**Controlling the lattice parameter c of TaNbCN (P3m1) through the pressure**

Which pressure brings the lattice parameter c of TaNbCN (P3m1) to 5.4728 Å, within 0.0030 Å, was established by successive PW91 calculations with VASP. Calculations are available only at 0, 2.5, 5 and 7.5 GPa, so the search is confined to these settings.

The first calculation, at 0 GPa, gives 5.5054 Å.

Because pressure usually shortens the lattice parameters, a result that is too high points to the side of the range where 2.5 GPa lies, and the run at that setting gave 5.4915 Å.

From the last two runs, a linear estimate puts the target at roughly 5.9 GPa. The closest setting that can be used is 5 GPa, where the value is 5.4780 Å.

The last step went in the right direction but not far enough, so the next calculation is made further on, at 7.5 GPa. It gives 5.4649 Å.

No available setting meets the target of 5.4728 Å within the tolerance. It falls between the results of the adjacent settings 5 GPa and 7.5 GPa, of which 5 GPa comes closest with 5.4780 Å. Linear interpolation between them places the target at roughly 6.0 GPa.